Searching crystals that contain carbon for a target bulk modulus

This search looks among 15 crystals that contain carbon for one whose bulk modulus equals 51.8 GPa, within 9.0 GPa. Candidates are calculated one after the other with PET-OMAD-S in UPET.

The following table gives the formation energy of the candidates, as obtained in earlier calculations.

```
candidate  structure  formation energy (eV/atom)
Si9GeC2           Cm                        0.16
Ta2Al3C4    P6_3/mmc                       -0.32
Ta2VC3         P-3m1                       -0.61
Si3GeC4        P-43m                       -0.10
TaNb3C2N2     I4/mmm                       -0.91
Ge3C5          P-43m                        0.65
La3C2I         P-3m1                       -0.41
Hf3CN2          P2/m                       -1.69
Nb4PC2S        P-6m2                       -0.91
Zr2Hf2CN3         Cm                       -1.76
HfVMoC2          R3m                       -0.50
GePb2C        Pmn2_1                        0.96
Zr3HfWC5         R3m                       -0.77
ZrTa5C6         P2/m                       -0.76
Zr2TaC3       I4/mmm                       -0.89
```

Earlier results for crystals that contain carbon show that those with a higher formation energy mostly have a lower bulk modulus. The next candidate is chosen with this in mind. Starting with Zr3HfWC5, the calculated bulk modulus is 246.2 GPa. Since the value is too high, a candidate with a higher formation energy is chosen next. This is GePb2C, whose formation energy is 0.96 eV/atom, and its result is 56.0 GPa. With this result inside the tolerance, the crystal is identified, and the workflow stops after two runs.